The question is at which pressure the lattice parameter a of ReMoS4 (P-6m2) reaches 3.1103 Å, within 0.0040 Å. Calculations with PBE+D3(BJ) in VASP 6.6.1 answer it. The calculations cover only the settings 0, 2, 4 and 6 GPa.

A first run is made at 0 GPa. The result is 3.1399 Å. So far the value is too high. It is known that pressure usually shortens the lattice parameters. The search therefore moves to 4 GPa, which gives 3.0983 Å.

A straight line through the last two runs reaches the target at about 2.8 GPa. The nearest setting available is 2 GPa. It gives 3.1172 Å. Neither 2 GPa nor 4 GPa reaches 3.1103 Å within the tolerance, though the target lies between their results. These two settings are neighbours, so no setting fits. Of the two, 2 GPa is closer, with 3.1172 Å. A straight line through both results meets the target near 2.7 GPa.